The question was at which pressure the band gap of Ba3Ti2SnO9 (P4/mmm) would be 1.873 eV, with a tolerance of 0.007 eV. It was answered by runs with PBE in VASP 6.6.1. At no setting other than 0, 4, 8 and 12 GPa was a run possible.

At 0 GPa, the starting point, the result was 1.770 eV. The value from the first run was too low, and that run had already used a setting at the limit of the range. This left settings on one side only. The run with 4 GPa gave 1.823 eV. A straight line through the last two runs reached the target at about 7.8 GPa. The nearest available setting, 8 GPa, gave 1.871 eV. The result lay within the tolerance around the target of 1.873 eV, so no further run was made.